Target: a strain normal to the plane of -2.116 % for Si5C3 (P-43m), within 0.200 %. The setting to vary is the biaxial strain in the (001) plane. All runs use PBE in VASP. The search is limited to -3, -1.5, +1.5 and +3 %. Runs cannot be made at any other setting.

The search starts at -1.5 %. The result is 1.082 %. So far the result is too high. Since a crystal that is stretched in a plane usually gets thinner across it, the search moves to +1.5 %. That run gives -1.065 %.

A straight line through the last two runs reaches the target at about +3.0 %. The nearest available setting is +3 %. It gives -2.142 %. The result meets the target of -2.116 % within the tolerance. The search stops after three runs.